The aim is to find the pressure at which the lattice parameter c of Hf2TaVSi4 (Pmmm) reaches 7.4894 Å, to within 0.0050 Å. Calculations with PBEsol in VASP are used for this. The choice of setting is confined to 0, 3, 6 and 12 GPa.

At 12 GPa, the first result is 7.4300 Å. So far the value is too low. It is known that pressure usually shortens the lattice parameters. Accordingly, 6 GPa is tried next and gives 7.4779 Å. The last step helped but did not reach the target. The next run, at 0 GPa, gives 7.5318 Å. The target lies between the results at 0 GPa and 6 GPa, so the next run is at 3 GPa, between them. It gives 7.5044 Å. Neither 3 GPa nor 6 GPa, adjacent among the available settings, lands within the tolerance of the target value, though 7.4894 Å lies between their results. Closest: 6 GPa, giving 7.4779 Å. Interpolating linearly gives roughly 4.7 GPa.